The task is to locate the strain along [100] under uniaxial stress for which the transverse strain of ZnBe3SeO3 (Pm) equals -0.278 %, with a tolerance of 0.050 %. All runs use SevenNet-0+D3(BJ) in SevenNet. Calculations are available only at -1.5, -0.75, +0.75 and +1.5 %, so the question can be answered only for these settings.

The search begins at +1.5 %, where the result is -0.492 %. As the result is too low and a crystal that is stretched in one direction usually shrinks across it, the search moves to +0.75 %. That run gives -0.244 %. That value is acceptable, and the search is complete. An interpolation between the calculated points places exactly -0.278 % at about +0.853 %.